At which biaxial strain in the (001) plane does the minimum direct gap of PbSe (rock salt) reach 0.252 eV, within 0.006 eV? Calculations with PBEsol in VASP 6.6.1 answer this. The available settings are 0, +0.75, +1.5 and +2.25 %, and no others.

The calculation at +2.25 % comes first. It gives 0.287 eV.

The first run sat at an end of the range. Its value was too high. So only the settings on one side are left. We try +1.5 % next and get 0.255 eV. The value lies within the tolerance, so we stop.